Calculations with MACE-MPA-0 in MACE 0.3.16 are used to find which of 11 crystals that contain germanium has a mean nearest-neighbour distance of 2.308 Å. Candidates are taken one by one, and a deviation of up to 0.020 Å is accepted.

The mean atomic mass of every candidate is known beforehand:

| candidate | mean atomic mass (u) |
|---|---|
| TiVGe4 (F222) | 64.89 |
| RbLaGe2O6 (P4/mmm) | 46.56 |
| ZrTiGe2O6 (P4/mmm) | 38.03 |
| Fe3GeS4O (P-6m2) | 42.71 |
| GeSb (rock salt) | 97.19 |
| GeC (zinc blende) | 42.32 |
| Si2Ge (C2/m) | 42.93 |
| VWGe4 (F222) | 87.55 |
| SiGeO4 (P2_1/c) | 27.45 |
| Ge7Sn (Pmm2) | 78.39 |
| Sc3GeC2 (P6_3/mmc) | 38.59 |

In crystals that contain germanium, as earlier results show, the mean nearest-neighbour distance mostly rises with the mean atomic mass: a higher mean atomic mass goes with a larger mean nearest-neighbour distance. This guides the search. SiGeO4 is calculated first. The result is 1.795 Å. The value lies below the target, so the next candidate needs a higher mean atomic mass. TiVGe4, with 64.89 u, gives 2.625 Å. By a linear estimate from the last two results, the target lies near a mean atomic mass of 50.59 u. The closest candidate left is RbLaGe2O6 (46.56 u). It gives 2.090 Å. No match was found. Judging by the results so far and the rule behind the search, the mean atomic mass of the wanted crystal should lie between 46.56 u and 64.89 u. No candidate left to try has a mean atomic mass in that interval. The closest was RbLaGe2O6, at 2.090 Å.